We want to find the share of N replaced by P at which YSc3In2N6 (C2/m) has a lattice parameter a of 12.040 Å, give or take 0.090 Å. To get there, we run LDA in SIESTA 5.4.2. Keep in mind that the choices are 0, 33.3, 50, 83.3 and 100 %. We can't do a run at any other setting.

We start at 33.3 % and get 10.879 Å. That's too low, and from one run we can't tell which way to go, so we try 83.3 %. It gives 11.783 Å. A straight line through the last two runs hits the target at about 98 %. The nearest setting we can use is 100 %, which gives 12.065 Å. That lands inside the tolerance around the target of 12.040 Å, so we stop.